The task is to find the biaxial strain in the (110) plane at which the strain normal to the plane of Ni4N (Pm-3m) reaches -0.692 %, within 0.100 %. This is determined by calculations with PBE in SIESTA 5.4.2. Permitted settings for the runs: -1, -0.5, +0.5 and +1 %.

At -1 %, the calculated value is 0.984 %. Given that the present value is too high and that a crystal that is stretched in a plane usually gets thinner across it, the appropriate next setting is -0.5 %. It gives 0.583 %.

The linear estimate is +1.09 %. The next run is therefore at +1 %, and it gives -1.099 %. A straight line through the last two points meets the target at about +0.64 %, so the next run is at +0.5 %, the nearest available setting. It gives -0.654 %. This meets the target of -0.692 % within the tolerance, and the search stops here.